This search asks which of 9 crystals of two elements reaches a minimum direct gap of 4.7 eV, within 0.2 eV. The minimum direct gap is computed for a single candidate at each step, with PBEsol in VASP. The geometries used here come from an earlier relaxation with PBE+D3(BJ). Here are the candidates together with their known mean atomic mass.

| candidate | structure | mean atomic mass (u) |
|---|---|---|
| CdCl2 | Ibam | 61.10 |
| Bi2Te3 | R-3m | 160.15 |
| MgCl2 | Ibam | 31.74 |
| InS | P6_3/mmc | 73.44 |
| CdI2 | P-3m1 | 122.07 |
| GeP | C2/m | 51.80 |
| WSe3 | P4/ncc | 105.19 |
| BeCl2 | Ibam | 26.64 |
| HfCl4 | P2/c | 64.06 |

Earlier results for crystals of two elements show that those with a higher mean atomic mass mostly have a smaller minimum direct gap. We use this to guide the choice.

Our first calculation is for InS, and it gives a minimum direct gap of 0.7 eV. We need to go up, so we try a lower mean atomic mass: MgCl2 at 31.74 u, which gives 4.8 eV. That matches the target of 4.7 eV, so this is the crystal we were looking for, found after two runs.